Finding the strain along [001] under uniaxial stress that gives Sc3Al2InN6 (C2) its target band gap

This search fixes the strain along [001] under uniaxial stress for which Sc3Al2InN6 (C2) reaches a band gap of 1.746 eV, give or take 0.010 eV. Calculations: r2SCAN, GPAW. The setup allows runs at -3, -2, -1 and 0 % and at no other settings.

Starting point -3 %. Result: 1.540 eV. At the extreme setting tried first, the value is too low, so only one direction is open. The next run takes -1 % and returns 1.683 eV.

We fit a straight line to the last two runs, which hits the target near -0.1 %. The run at 0 %, closest to that, gives 1.740 eV. That is within the tolerance. The search takes three runs in total.